The aim is to find, among 12 crystals with the wurtzite structure, one with a minimum direct gap of 4.20 eV, within 0.10 eV. We calculate the minimum direct gap for one candidate at a time with PBE+D4 in VASP.

Here is the volume per atom for each candidate, taken from earlier calculations.

| candidate | volume per atom (Å³) |
|---|---|
| AlSb | 29.1 |
| GaP | 20.0 |
| BN | 5.9 |
| CdS | 25.2 |
| CdSe | 28.7 |
| AlN | 10.4 |
| AlAs | 22.8 |
| CdTe | 34.6 |
| SiC | 10.3 |
| ZnO | 12.1 |
| ZnSe | 22.7 |
| GaAs | 22.7 |

In earlier results for crystals with the wurtzite structure, the ones with a larger volume per atom have mostly had a smaller minimum direct gap. We use this to pick the next candidate.

The first candidate is CdSe, with a minimum direct gap of 0.62 eV.

The result is below the target, so the next candidate should have a smaller volume per atom. AlN, with 10.4 Å³, comes out at 4.26 eV.

So this is the crystal we were looking for.